**Crystals of the Cu3Au type screened by lattice parameter a**

The task: among 11 crystals of the Cu3Au type, find one whose lattice parameter a is 3.96 Å, within 0.04 Å. We run TPSS in VASP for one crystal at a time.

Each candidate comes with a known mean atomic mass, listed here:

| candidate | mean atomic mass (u) |
|---|---|
| NiMo3 | 87 |
| MnZn3 | 63 |
| Ti3Zn | 52 |
| Ag3Ir | 129 |
| AgPb3 | 182 |
| ZnCd3 | 101 |
| Cu3Ag | 75 |
| CaSn3 | 99 |
| AlIn3 | 93 |
| AgMo3 | 99 |
| LaBi3 | 191 |

We can lean on earlier results for crystals of the Cu3Au type. In those, crystals with a higher mean atomic mass mostly had a larger lattice parameter a. The choice follows this trend.

First up is AlIn3, with a lattice parameter a of 4.57 Å. We are above the target. So we look for a lower mean atomic mass. Ti3Zn, at 52 u, gives 3.97 Å. This is the crystal we were looking for.